Which of 10 crystals of space group R-3m has an elastic constant C13 of 69.39 GPa, within 4.00 GPa? Calculations in tblite with GFN1-xTB answer this, one candidate after another.

We already have the mean nearest-neighbour distance of each candidate from earlier calculations. The values are as follows.

```
candidate  mean nearest-neighbour distance (Å)
CuAg3Br4                                 2.847
Nb4Se3                                   2.648
Si5CN8                                   1.818
ZnPb3Se4                                 2.904
ZrTi4N5                                  2.094
CuAg3I4                                  3.004
Ti3V2CN4                                 2.005
Al2AsP                                   2.546
Si5GeN8                                  1.852
BP                                       1.854
```

We use a rule from earlier results for crystals of space group R-3m. In these crystals, the elastic constant C13 mostly falls as the mean nearest-neighbour distance rises. So a larger mean nearest-neighbour distance points to a lower elastic constant C13.

The first crystal tried is ZrTi4N5. The result is 146.89 GPa. The value is too high. We therefore choose a crystal with a larger mean nearest-neighbour distance. That crystal is CuAg3I4, with 3.004 Å. It gives 53.37 GPa. Drawing a straight line through the two latest results gives a mean nearest-neighbour distance of about 2.848 Å. The nearest candidate left is CuAg3Br4, with a mean nearest-neighbour distance of 2.847 Å. Its result is 54.65 GPa. The result is too low. The search moves to a smaller mean nearest-neighbour distance. The next candidate is Nb4Se3, at 2.648 Å. It yields 42.48 GPa. Against the rule of thumb, Nb4Se3 moved the value away from the target. The mean nearest-neighbour distance is therefore not the only thing that matters. The search proceeds. Since the result is too low, the next candidate has a smaller mean nearest-neighbour distance. It is Al2AsP, whose mean nearest-neighbour distance is 2.546 Å. The calculation gives 68.63 GPa. The result lies within the tolerance. So this is the crystal sought.